Using r2SCAN+rVV10 in VASP, we look for the pressure at which the effective hole mass of NaNbSb2O6 (P4mm) comes to 1.031 mₑ, with a tolerance of 0.008 mₑ. The crystal structures come from an earlier relaxation with PBE+D3(BJ). Our runs are limited to the settings 0, 1, 2 and 4 GPa.

The first run, at 0 GPa, gives 1.123 mₑ. I start at one end of the range, and the result is too high. This leaves settings on one side only. With 2 GPa, the value becomes 1.047 mₑ. We keep the direction of the last step and go further, to 4 GPa, where we get 1.009 mₑ. The target of 1.031 mₑ lies between the results for 2 GPa and 4 GPa, two neighbouring settings, but neither result falls within the tolerance. The closest is 2 GPa, with 1.047 mₑ. A straight line between the two results reaches the target at about 2.8 GPa.